The question is this. At which biaxial strain in the (001) plane does the volume per atom of SiSn3C4 (P-43m) reach 14.376 Å³, within 0.010 Å³? We answer it with calculations using PBEsol in GPAW 26.7.0. The choice is restricted. Runs are possible at -0.5, 0, +0.5 and +1 %, and not at values in between.

Our first run is at 0 %. It yields 14.302 Å³.

Here the result is too low. Since stretching a crystal usually gives it more volume, we can tell where to look rather than guess. The next run uses +0.5 %, and it yields 14.380 Å³.

This meets the target of 14.376 Å³ within the tolerance. The search took two runs.